**Screening crystals of two elements for a given effective hole mass**

This section looks for a crystal among 14 crystals of two elements whose effective hole mass is 1.4 mₑ, give or take 0.1 mₑ. Candidates are calculated one by one with PBEsol in VASP. For reference, the following table lists the band gap of each candidate, taken from earlier calculations.

```
candidate,structure,band gap (eV)
CdS,wurtzite,1.1
B2S3,P3_121,2.0
CaBr2,Pnnm,4.5
As3N5,Imm2,1.0
SiS2,C222_1,2.5
PbTe,zinc blende,0.4
CO2,Fddd,5.4
GeO2,Fddd,3.3
RbI,rock salt,3.8
Rb2S3,Cmc2_1,1.3
Rb2Se3,Cmc2_1,0.6
Si7Ge5,Pmm2,0.3
Si3Ge,Pmn2_1,0.4
SrSi2,Pnma,0.5
```

Earlier results for crystals of two elements show that those with a larger band gap mostly have a larger effective hole mass, which helps guide the choice here. The first candidate is SrSi2, with an effective hole mass of 0.3 mₑ. Since the result is below the target, the next candidate should have a larger band gap. We pick SiS2 (2.5 eV), which gives 1.9 mₑ. A linear estimate from the last two results points to a band gap near 1.9 eV. The nearest remaining candidate is B2S3, at 2.0 eV, which yields 2.2 mₑ. Contrary to expectation, B2S3 takes us further from the target. The band gap is evidently not the whole story, and the search continues. Since the result is above the target, the next candidate should have a smaller band gap. We pick Rb2Se3 (0.6 eV), which gives 1.3 mₑ. This crystal fits the target of 1.4 mₑ, which ends the search.